The target was a band gap of 5.108 eV, within 0.006 eV, for Na2NiH4Se2O10 (P-1), to be reached by choosing the biaxial strain in the (100) plane. The calculations were done with mBJ in VASP 6.6.1. Relaxed structures were taken from prior PBE calculations. The calculations could be set up only at the following settings: -2, -1, 0, +1 and +2 %.

The starting point was 0 %, where the value came out as 5.083 eV.

The result lay below the target, and a second point was needed to find the direction. At -1 % the value was 5.047 eV.

A straight line through the last two runs reached the target at about +0.7 %. The nearest available setting was +1 %, which gave 5.108 eV.

Since this lay within the tolerance, the search was complete.